## Search for a target mean nearest-neighbour distance in a set of crystals of space group P3m1

Among 11 crystals of space group P3m1, a crystal with a mean nearest-neighbour distance of 2.2015 Å, within 0.0300 Å, is sought. The candidates are calculated individually with rVV10 in the unnamed plane-wave code.

The mean atomic mass of each candidate is already known and is listed below.

| candidate | mean atomic mass (u) |
|---|---|
| Si3Ge2Sn2C3 | 50.3 |
| Sc2GeSb2Te7 | 108.3 |
| SiGeP2 | 40.7 |
| Nb2WTe2Se2S2 | 94.1 |
| Ti3VSe2S6 | 45.4 |
| ZnGe2SnO5 | 45.5 |
| GePb5C4 | 115.7 |
| Al5InSbN5 | 36.8 |
| Al5GaAsN5 | 29.1 |
| Pt4Se3SO4 | 92.8 |
| Ga2AsI | 85.3 |

The selection is guided by a trend seen in earlier results for crystals of space group P3m1: those with a higher mean atomic mass tend to have a larger mean nearest-neighbour distance.

The first candidate is Sc2GeSb2Te7, with a mean nearest-neighbour distance of 2.9691 Å.

Being too high, the last result points to a lower mean atomic mass. Al5GaAsN5, with 29.1 u, is calculated next and gives 1.9605 Å.

Drawing a straight line through the last two points gives a mean atomic mass of approximately 48.0 u. Among the candidates not yet calculated, Si3Ge2Sn2C3 (50.3 u) is nearest, and it gives 2.1345 Å.

The last value being too low, Ga2AsI follows, with a higher mean atomic mass of 85.3 u. It returns 2.6919 Å.

Result: no crystal found. Judging by the results so far and the rule that guided the search, the mean atomic mass of the sought crystal is expected to lie between 50.3 u and 85.3 u. No untried candidate lies in this interval. The closest result was 2.1345 Å, for Si3Ge2Sn2C3.